Worked exercise: using WC in SIESTA, determine the pressure for which the lattice parameter a of ZnPbSeS (P3m1) equals 3.8883 Å to within 0.0100 Å. Runs are available at 0, 2, 4 and 6 GPa only, so the answer must be sought among these settings.

At 0 GPa the calculation gives 4.0938 Å. As the current value is too high and pressure usually shortens the lattice parameters, the search moves to 4 GPa. This gives 3.9534 Å.

A straight line through the last two runs reaches the target at about 5.9 GPa. The nearest available setting is 6 GPa, which gives 3.8929 Å. That result is close enough to the target of 3.8883 Å, and the search ends after three runs.

For reference, the following table gathers every run made in this exercise, in the order performed.

```
pressure (GPa)   a (Å)
0               4.0938
4               3.9534
6               3.8929
```